We search 10 crystals that contain titanium for one with a formation energy of -0.469 eV/atom, give or take 0.030 eV/atom, running PBE in VASP 6.6.1 for one candidate at a time.

Each candidate comes with a known mean atomic mass, as follows:

```
candidate          mean atomic mass (u)
TiNb3Ru8 (P-4m2)                  94.60
TiCoSi (Pnma)                     44.96
ZrTi2RuO8 (Immm)                  34.67
TiTaMo10 (I4/mmm)                 99.03
TiAgS2 (R3m)                      54.96
Ti3Al2NiC (Fd-3m)                 38.32
HfTiGe2 (Pmn2_1)                  92.90
TiWC (P3m1)                       81.24
TiWTe8 (P422)                    125.25
ZrTiW2C4 (C2/m)                   69.35
```

Within crystals that contain titanium, earlier results show that a higher mean atomic mass mostly means a higher formation energy. The search relies on this rule for these crystals only.

The calculation for TiCoSi, our first pick, gives -0.814 eV/atom.

We need a higher value and turn to TiAgS2, with a higher mean atomic mass of 54.96 u. It returns -0.824 eV/atom.

The value for TiAgS2 drifts away from the target. The mean atomic mass guides the search only in part, and we proceed. We need a higher value and turn to ZrTiW2C4, with a higher mean atomic mass of 69.35 u. It returns -0.461 eV/atom.

This is the crystal we want, and the search ends.